Task: find the biaxial strain in the (001) plane at which the mean nearest-neighbour distance of Al6CoNiRu4 (Cmmm) reaches 2.527 Å within 0.001 Å, using PBEsol calculations in the unnamed code. Runs can be made at -1, 0, +1 and +2 % only.

The run at 0 % comes out at 2.518 Å. Because stretching a crystal usually moves its atoms apart, a value that is too low calls for +1 %. Result: 2.528 Å. This lies within the tolerance. Done after two runs. Interpolated, the value 2.527 Å itself lies at about +0.90 %.